## Finding the share of Mg replaced by In that gives MgZnPt (Imma) a chosen lattice parameter a

Which share of Mg replaced by In gives MgZnPt (Imma) a lattice parameter a of 5.02 Å? A deviation of up to 0.01 Å is accepted. The lattice parameter a is calculated with PET-MAD-S 1.6 in UPET. Runs are possible only at 0, 25, 50, 75 and 100 %.

We start at 25 % and get 4.98 Å. This is too low. With a single run the direction is unknown, so we test 75 % and get 5.09 Å. Assuming a straight line through the last two runs, the target falls at about 43 %. The nearest setting, 50 %, gives 5.02 Å. With 5.02 Å, the run at 50 % meets the target of 5.02 Å. In total, three runs were needed.